### Finding a crystal with a chosen shear modulus among crystals of space group Fm-3m

The aim is to find, among 15 crystals of space group Fm-3m, one with a shear modulus of 32.20 GPa within 2.00 GPa. Candidates are calculated one at a time with r2SCAN in GPAW 26.7.0. For each candidate, previous calculations provide the volume per atom, as shown below.

```
candidate   volume per atom (Å³)
Cs2InAgBr6                  33.9
AlAg3                       16.7
Rb2PtI6                     41.0
Cs2NaInCl6                  29.4
Li6MnCl8                    18.2
Cs2AgAsBr6                  33.1
LiPd7                       14.7
Cd6Mo                       21.4
Rb2NaYCl6                   29.9
Rb2PtCl6                    27.3
Li3In                       18.5
NbAg3                       17.3
Cu7W                        12.4
Cs2PtCl6                    30.3
Rb2SnCl6                    29.0
```

For crystals of space group Fm-3m, previous results indicate that the shear modulus is mostly lower where the volume per atom is larger. Candidates are chosen accordingly.

The first candidate is Cs2PtCl6, whose shear modulus comes out as 7.44 GPa. The result falls short of the target, so the search turns to a smaller volume per atom. With NbAg3, whose volume per atom is 17.3 Å³, the value is 34.87 GPa. A linear estimate places the target at a volume per atom of about 18.6 Å³. Among the remaining candidates, Li3In is nearest with 18.5 Å³, and its result is 15.26 GPa. Since the result is too low, Li6MnCl8 is chosen next for its smaller volume per atom of 18.2 Å³. The result is 20.36 GPa. The search ends here without a match. On the results so far and the rule guiding the search, the sought crystal should have a volume per atom between 17.3 Å³ and 18.2 Å³, but none of the untried candidates falls in that range. The nearest result was that of NbAg3, at 34.87 GPa.